### Determination of the share of Zr replaced by Sc at which Zr6VTe2 (P-62m) attains a specified volume per atom

This entry determines, by calculations with r2SCAN in VASP 6.6.1, the share of Zr replaced by Sc that brings the volume per atom of Zr6VTe2 (P-62m) to 22.814 Å³ within 0.050 Å³. The settings open to calculation are restricted to 0, 16.7, 66.7, 83.3 and 100 %.

Starting at 16.7 %, one obtains 21.752 Å³.

The result lies below the target. To learn which way to go, a second calculation is made at 83.3 %, giving 22.678 Å³.

Linear estimation from the last two runs suggests 93 %. Taking the nearest available setting, 100 %, one obtains 22.798 Å³.

This falls within the tolerance of the target, so the search ends.